Finding the biaxial strain in its plane that gives MoO3 (single layer) a chosen band gap

The question is this. At what biaxial strain in its plane does the band gap of MoO3 (single layer) reach 2.14 eV, within 0.03 eV? We answer it with PBE calculations in CP2K 2026.2. The available settings are 0, +0.5, +1 and +2 %. No others can be run.

We start at 0 %. The result is 1.89 eV. The first setting was the outermost one available. Its value was too low. So the remaining choices all lie on one side. We try +0.5 % next and obtain 1.98 eV. Fit a straight line to the last two points. It meets the target at about +1.39 %. So the next run is at +1 %, the nearest setting, and gives 2.06 eV. The value moved towards the target but did not reach it. So we carry on to +2 %. It gives 2.19 eV. The target of 2.14 eV lies between the results for +1 % and +2 %. These are neighbouring settings. Neither result is within the tolerance. The closest is +2 %, at 2.19 eV. A straight line between the two reaches the target at about +1.62 %.